Tuning the density of AuSn (NiAs type) by pressure

Looking for the pressure that gives AuSn (NiAs type) a density of 11.683 g/cm³ (within 0.010 g/cm³). Using PBEsol in VASP. The available settings are 0, 0.5, 1, 1.5 and 2 GPa. Nothing in between can be run.

Initial setting 0 GPa. Got 11.626 g/cm³. The result is too low. From physics, pressure raises the density. So the search goes to 0.5 GPa. It gives 11.688 g/cm³. The result is within the tolerance. The search is finished after two runs.